The question is which of 12 crystals of four elements reaches a band gap of 4.542 eV, within 0.200 eV. I compute the candidates one by one with HSE06@PBE in GPAW. The calculations start from structures previously relaxed with r2SCAN.

I already have the mean atomic mass for every candidate, as listed here.

| candidate | mean atomic mass (u) |
|---|---|
| Cs3P2Br4Cl5 (P1) | 68.40 |
| PbHBrO (Pnma) | 76.03 |
| MgSnTeSe (Ima2) | 87.40 |
| Mg2CdWSe6 (Imm2) | 81.87 |
| K2NbBiO6 (Fm-3m) | 47.61 |
| Hf2GeSnO8 (P2) | 56.36 |
| Sr3Zr2HfO9 (P4/mmm) | 51.19 |
| ZrHfGe2O8 (P-1) | 45.25 |
| Sr3Hf2SnO9 (P4/mmm) | 58.84 |
| Ba3SrTa2O9 (P-3m1) | 67.03 |
| Al3GaInSb5 (Cm) | 87.43 |
| Na2LaYO4 (C2/m) | 42.22 |

For crystals of four elements, a higher mean atomic mass has mostly gone with a smaller band gap in earlier results, and this guided my choice.

My first calculation is for Mg2CdWSe6 and gives 0.950 eV.

Since the value is below the target, I choose Sr3Zr2HfO9, whose mean atomic mass is lower at 51.19 u. Its result is 5.279 eV.

A linear estimate gives a mean atomic mass of about 56.41 u. The nearest remaining candidate is Hf2GeSnO8 with 56.36 u, and its result is 4.823 eV.

A straight line through the last two results puts the target at a mean atomic mass of about 59.55 u. Of the remaining candidates, Sr3Hf2SnO9 comes nearest (58.84 u), and it gives 4.689 eV.

The search ends with Sr3Hf2SnO9, which gives 4.689 eV, after four runs.